**Which value of the biaxial strain in the (0001) plane gives Al2O3 (R-3c) the required strain normal to the plane**

Here is a search problem. For Al2O3 (R-3c), at which biaxial strain in the (0001) plane does the strain normal to the plane come to −0.366 % within 0.080 %? The runs use PET-OMat-S in UPET. For this exercise, a calculation can be done at -1.6, -0.8, +0.8 and +1.6 %, but not in between or beyond these values.

At +1.6 %, the first calculation gives −0.785 %.

With the result too low, we use a piece of physics: a crystal that is stretched in a plane usually gets thinner across it. That puts the next setting at −0.8 %, and the calculation gives 0.407 %.

Drawing a straight line through the last two points, we expect the target near +0.76 %. We run the closest setting, +0.8 %, and get −0.398 %.

That is within the tolerance of the target, so no further runs are needed.